The candidates are 12 crystals that contain zirconium, and the target is a minimum direct gap of 2.323 eV, within 0.100 eV. Calculations with LDA in CP2K 2026.2 treat them one at a time. For each candidate, the mean nearest-neighbour distance is known from earlier calculations and appears in the following table.

```
candidate          mean nearest-neighbour distance (Å)
ZrTiPb2O6 (R3m)                                  2.032
ZrO2 (C2/m)                                      1.989
ZrH4 (Cmcm)                                      1.923
Zr3TiO8 (P-43m)                                  1.982
ZrZnO3 (R3c)                                     1.992
ZrO2 (I4_1/amd)                                  2.049
ZrTiPb2O6 (Fm-3m)                                2.124
ZrO2 (rutile)                                    2.079
PbZrO3 (P4mm)                                    2.112
Zr3TiSe2O6 (Pm)                                  2.087
ZrGeO4 (I-4m2)                                   1.909
ZrSe2 (P4_2/nmc)                                 2.657
```

For crystals that contain zirconium, earlier results link a larger mean nearest-neighbour distance with a smaller minimum direct gap in most cases, which indicates where to look next.

1. Calculation starts with ZrO2 (I4_1/amd), whose minimum direct gap comes out at 4.096 eV.
2. With the result above the target, the search moves to a larger mean nearest-neighbour distance and takes ZrTiPb2O6 (Fm-3m) (2.124 Å), which gives 2.293 eV.

The search therefore ends here, with this crystal as the one sought.